Finding a target band gap among crystals of three elements

Calculations with PBE in VASP 6.6.1, done one candidate at a time, were used to find which of 9 crystals of three elements has a band gap of 4.719 eV, within 0.200 eV. The structures had been relaxed with r2SCAN beforehand.

Mean atomic mass is available for all candidates beforehand:

| candidate | structure | mean atomic mass (u) |
|---|---|---|
| Ta3VO10 | Pm | 53.84 |
| Si3GeO8 | P321 | 23.74 |
| HfTaC2 | P-6m2 | 95.87 |
| NbMo2N3 | P-3m1 | 54.47 |
| Si3SnO8 | P2 | 27.58 |
| MgTi2O5 | Cmcm | 25.00 |
| Hg4Te3Se | I-42m | 158.02 |
| Zr3SiO8 | Pmmm | 35.81 |
| WMoSi4 | I4_1/amd | 65.36 |

In crystals of three elements, the mean atomic mass and band gap have mostly moved in opposite directions in earlier results: a higher mean atomic mass, a smaller band gap. That is used to pick the next candidate.

First candidate: NbMo2N3, with a band gap of 0.000 eV. The result is too low. Si3GeO8, whose mean atomic mass is 23.74 u and so lower, gives 4.829 eV. That is close enough to 4.719 eV to be within the tolerance, so this crystal is the one sought.